# Adjusting share of C replaced by Ge to reach a target heat capacity at 300 K in SiC (zinc blende)

At which share of C replaced by Ge does the heat capacity at 300 K of SiC (zinc blende) reach 20.3 J/(K·mol of atoms), within 0.4 J/(K·mol of atoms)? We answer this with calculations using PBEsol in VASP. Only the following settings can be used in a run: 0, 25, 75 and 100 %.

We start at 0 %. The result is 13.6 J/(K·mol of atoms). The result of the first run, made at the edge of the range of settings, was below the target. This leaves settings on one side only. Of these, 75 % is run next, with the result 20.5 J/(K·mol of atoms). This lies within the tolerance around the target, and the search is complete after two runs. Exactly 20.3 J/(K·mol of atoms) would lie at about 72.8 %, by interpolation between the runs.